I searched for the biaxial strain in the (0001) plane at which the density of MgSnN2 (P3m1) is 5.05 g/cm³, give or take 0.01 g/cm³, using PBE in VASP 6.6.1. Runs are possible at -3, -2, -1 and 0 % and at no setting in between.

Starting at 0 %, the calculation gave 4.92 g/cm³. With the current value too low, and given that stretching a crystal usually lowers its density, the sensible next step was −1 %. It produced 4.98 g/cm³.

Going by a straight line through the last two points, about −2.2 % should hit the target. The nearest setting, −2 %, gave 5.05 g/cm³. That was close enough, so the search ended after three runs.